Matching a prescribed minimum direct gap within crystals of space group R3m that contain phosphorus

Which of 10 crystals of space group R3m that contain phosphorus has a minimum direct gap of 1.371 eV, to within 0.060 eV? The minimum direct gap is obtained candidate by candidate from LAK calculations in VASP 6.6.1. The calculations start from structures that had already been relaxed with PBEsol.

For each candidate, the mean atomic mass is available in advance:

```
candidate   mean atomic mass (u)
AlB3P2N2                    18.7
AlIn4P5                     64.1
In7AsP6                     76.0
Ca3BiPO8                    37.6
Ga3InP4                     56.0
Ga5Sb2As2P                  77.3
Ca3AsPO8                    27.2
AlInP2                      50.9
Ga3In4AsP6                  66.4
AlIn6As2P5                  72.9
```

In earlier work on crystals of space group R3m that contain phosphorus, crystals with a higher mean atomic mass were mostly found to have a smaller minimum direct gap. The search uses this tendency to select candidates.

1. The initial calculation, for AlInP2, yields 2.689 eV.
2. This is too high, so a crystal with a higher mean atomic mass is taken next: AlIn6As2P5, whose mean atomic mass is 72.9 u. It gives 1.358 eV.

This crystal is therefore the one sought, and the search ends.